# Which pressure puts the density of LaAlCu2O4 (C2/m) where we want it

The question is at which pressure the density of LaAlCu2O4 (C2/m) reaches 5.637 g/cm³, within 0.030 g/cm³. I answered it with SevenNet-l3i5+D3(BJ) calculations in SevenNet 0.13.0. For this one, runs can be done at 0, 2.5, 5 and 10 GPa and nowhere in between.

At 0 GPa the result is 5.449 g/cm³. The value so far is too low. Since pressure raises the density, the next setting to try is 5 GPa, and that gives 5.706 g/cm³. A straight line through the last two runs reaches the target at about 3.7 GPa. The nearest available setting is 2.5 GPa, which gives 5.580 g/cm³. Between 2.5 GPa and 5 GPa the result passes through 5.637 g/cm³, yet both land outside the tolerance. There is no setting in between to try. Of the two, 2.5 GPa comes closer, giving 5.580 g/cm³. Interpolating linearly, the target would be reached at roughly 3.6 GPa.